Which of 9 crystals of space group P1 has a lattice parameter a of 4.8721 Å, within 0.0700 Å? We calculate the lattice parameter a for one candidate at a time, with CHGNet 0.3.0 in the chgnet package. Here are the candidates with their known mean atomic mass:

| candidate | mean atomic mass (u) |
|---|---|
| Al5GaSb2As4 | 62 |
| Zr3HfS8 | 59 |
| Zr2N2O | 45 |
| Zr3WO8 | 49 |
| Pt8SeS7 | 117 |
| TaV3O10 | 35 |
| NbVZnCdO7 | 39 |
| Sc2AlIn3N6 | 45 |
| Ta3VO10 | 54 |

For crystals of space group P1, earlier results suggest that the lattice parameter a is mostly larger when the mean atomic mass is higher. We let this guide the search.

First comes Pt8SeS7: 6.5382 Å. The result is above the target, so we move to a lower mean atomic mass. The crystal Al5GaSb2As4, at 62 u, gives 7.2067 Å. This is a step in the wrong direction: Al5GaSb2As4 breaks the rule of thumb. More than mean atomic mass matters here, and we keep looking. Since the value is too high, the next candidate has a lower mean atomic mass: NbVZnCdO7 with 39 u, giving 5.3983 Å. This lies above the target. A crystal with a lower mean atomic mass comes next, namely TaV3O10 (35 u), and the result is 4.8156 Å. That is close enough to the target of 4.8721 Å, so this crystal is the answer.